At which pressure does TaNbC2 (P-6m2) have a lattice parameter c of 5.2475 Å? A deviation of up to 0.0090 Å is accepted. The search uses PBEsol calculations run in VASP. Only the settings 0, 5, 10 and 20 GPa are available for runs.

Run 1: 0 GPa. Result: 5.3120 Å. The current value is too high. It is known that pressure usually shortens the lattice parameters. The next setting is chosen on that basis. The run uses 10 GPa. It gives 5.2629 Å. Moving on in the same direction, the next run is at 20 GPa. The result is 5.2196 Å. The settings 10 GPa and 20 GPa are neighbours in the range. The target of 5.2475 Å lies between their results. Neither result is within the tolerance. The closer one is 10 GPa, with 5.2629 Å. A straight line between the two results reaches the target at about 13.6 GPa.